**Band gap among crystals that contain tin**

Here the target is a band gap of 0.4 eV, within 0.1 eV. There are 10 crystals that contain tin to choose from. We work through them one at a time with rev-vdW-DF2 in VASP.

From earlier calculations we have the formation energy of all candidates. The table lists them.

```
candidate,structure,formation energy (eV/atom)
ZnSn7S8,Cm,-0.55
CdSnS2,P4/nmm,-0.36
Nb3Ir3Si2GeSn,Pm,-0.33
Pt2SnSe3S3,P3m1,-0.39
ScSnSbTe4,R3m,-0.56
Ge2Sn2SeS7,P3m1,-0.36
Sn2SeS3,Cm,-0.46
Nb3Ru3Si2GeSn,Pm,-0.23
TaSnTe2S2,P-6m2,-0.28
GeSn5O6,P4mm,-1.41
```

For crystals that contain tin, earlier results link formation energy and band gap. Where the formation energy is higher, the band gap is mostly smaller. That steers the search. The first candidate is TaSnTe2S2. Its band gap comes out at 0.0 eV. This is below the target. Next comes ScSnSbTe4, whose formation energy is lower: -0.56 eV/atom. It gives 0.4 eV. This crystal meets the target of 0.4 eV. The search is complete.